Finding the pressure at which BaMoO3 (cubic perovskite) reaches a chosen minimum optical phonon frequency

Here I looked for the pressure that gives BaMoO3 (cubic perovskite) a minimum optical phonon frequency of 171.21 cm⁻¹, allowing a deviation of 1.00 cm⁻¹. All runs used r2SCAN in the unnamed code. Since the calculations can only be done at 0, 5, 10, 15 and 20 GPa, the question really comes down to which of these settings gets closest.

The first run, at 0 GPa, gives 144.37 cm⁻¹.

Starting at an extreme setting has a useful consequence here: the value was too low, so every remaining candidate lies on the same side. The next run used 5 GPa and returned 152.35 cm⁻¹.

The last two points, joined by a straight line, hit the target at about 16.8 GPa. The nearest setting to that is 15 GPa, which comes out at 165.92 cm⁻¹.

A linear estimate from the last two runs suggests 18.9 GPa. I ran the nearest available setting, 20 GPa, and got 171.81 cm⁻¹.

Since this is within the tolerance, the search is finished, with four runs in total.